At which pressure does Al3AsP2 (P3m1) have a lattice parameter c of 9.49 Å? We accept a deviation of 0.01 Å. The calculations use PBEsol in Quantum ESPRESSO. The available settings are 0, 1, 2 and 4 GPa. No other values can be used.

First we calculate at 0 GPa. This gives 9.59 Å. The value so far is too high. Since pressure usually shortens the lattice parameters, we move to 2 GPa. It gives 9.52 Å. We keep going in the same direction. At 4 GPa we get 9.45 Å. The target 9.49 Å lies between the results for 2 GPa and 4 GPa. These two settings are neighbours. Neither result is within the tolerance. The closest is 2 GPa, with 9.52 Å. A straight line between the two results reaches the target at about 2.9 GPa.